Calculations with SCAN, performed in GPAW, are used to find the biaxial strain in the (001) plane at which BaTiO3 (cubic perovskite) has a minimum direct gap of 2.18 eV, allowing a deviation of 0.01 eV. Structural relaxation was done separately, with PBE, before the properties were calculated. Calculations are available only at the settings -1.2, 0, +1.2 and +2.4 %.

The initial run is made at 0 % and gives 2.28 eV. This is too high. A single run does not show which way the setting should move, so a second run is made at +1.2 %. It gives 2.22 eV. A straight line fitted to the previous two runs crosses the target at about +2.0 %. The next calculation uses the closest available setting, +2.4 %, and yields 2.16 eV. The search ends without a suitable setting. The target of 2.18 eV falls between the results for the neighbouring settings +1.2 % and +2.4 %, yet both lie outside the tolerance. The nearest result is that of +2.4 %, at 2.16 eV, and linear interpolation places the target at about +2.0 %.

The following table summarizes every run in the order in which it was performed.

| strain (%) | minimum direct gap (eV) |
|---|---|
| 0 | 2.28 |
| 1.2 | 2.22 |
| 2.4 | 2.16 |